Target: a Debye temperature of 467 K ± 20 K. Candidates: 12 crystals that contain oxygen. Method: PBEsol+D3(BJ), SIESTA, one candidate per run. Already available for all candidates is the mean atomic mass, tabulated below.

| candidate | structure | mean atomic mass (u) |
|---|---|---|
| Sr6SnPbO2 | Fm-3m | 88 |
| MgO | rock salt | 20 |
| SrMgO2 | P4/mmm | 36 |
| ZnSnO3 | R32 | 46 |
| SrO | rock salt | 52 |
| Ba2AgSbO6 | I4/m | 60 |
| CdSnO3 | R32 | 56 |
| SrMg3O4 | Pm-3m | 28 |
| Ca2MgO3 | P-3m1 | 25 |
| GeO2 | rutile | 35 |
| SrBiSbO6 | P312 | 57 |
| LuAl3O6 | R3 | 35 |

Earlier results for crystals that contain oxygen show that those with a higher mean atomic mass mostly have a lower Debye temperature. This guides the choice of candidates.

1. LuAl3O6 is calculated first, giving a Debye temperature of 669 K.
2. Above target. Next: SrO, higher mean atomic mass (52 u). Result: 463 K.

This crystal is therefore the one sought, and no further candidates are examined.